The search covers 8 crystals of space group P-4m2, with the goal of a band gap of 2.0 eV within 0.1 eV. One candidate at a time is calculated with PBEsol, run in FLEUR. The table below gives the known mean atomic mass of every candidate.

| candidate | mean atomic mass (u) |
|---|---|
| CsKMgS2 | 52.1 |
| Re2WMo5 | 129.5 |
| TaAlO4 | 45.3 |
| KInSe2 | 78.0 |
| HfNbO4 | 55.9 |
| Cd2SeS | 84.0 |
| In3AgSb2Te2 | 118.9 |
| Zn2TeSe | 84.3 |

Among crystals of space group P-4m2, a higher mean atomic mass has mostly gone together with a smaller band gap in earlier results, and the search uses this as a guide. For TaAlO4, the first candidate, the result is 3.1 eV. The result lies above the target, so the next choice is KInSe2, with a higher mean atomic mass of 78.0 u. This gives 0.8 eV. A straight line through the last two results puts the target at a mean atomic mass of about 60.9 u. Of the candidates left, HfNbO4 (55.9 u) comes nearest, and it gave 0.0 eV. The calculation for HfNbO4 did not follow the rule of thumb, as its result lies further from the target. The mean atomic mass is thus only a rough guide, and the search proceeds. To raise the value toward the target, we move to a lower mean atomic mass with CsKMgS2, whose mean atomic mass is 52.1 u. Its result is 2.0 eV. This crystal meets the requirement, and the search is complete after four runs.